### Locating a crystal of specified effective hole mass among crystals of space group C2

Among 12 crystals of space group C2, one is sought whose effective hole mass lies within 0.07 mₑ of 1.88 mₑ. The effective hole mass is obtained candidate by candidate from PBEsol calculations in GPAW 26.7.0. The minimum direct gap of each candidate is known from earlier calculations and is listed below.

| candidate | minimum direct gap (eV) |
|---|---|
| SiSnSe2S2 | 1.67 |
| MgZn4CdTe6 | 1.23 |
| Zr2Se3S | 1.68 |
| MgZn4CdSe6 | 1.24 |
| Si5SnC6 | 1.43 |
| MgZn4CdO6 | 0.70 |
| MgZn4CdS6 | 1.98 |
| CdPb2Te3 | 0.96 |
| Al4N3F3 | 3.16 |
| Al2Cu2SeS3 | 1.47 |
| Ga3In5Se8 | 0.59 |
| Al3In2As5 | 0.95 |

In earlier results for crystals of space group C2, those with a larger minimum direct gap have mostly shown a larger effective hole mass. The search makes use of this. For Si5SnC6, the first candidate, the effective hole mass comes out at 0.52 mₑ. The value lies below the target, so Al4N3F3, whose minimum direct gap of 3.16 eV is larger, is calculated next, giving 1.85 mₑ. The result falls within the tolerance of the target, so this is the crystal being sought.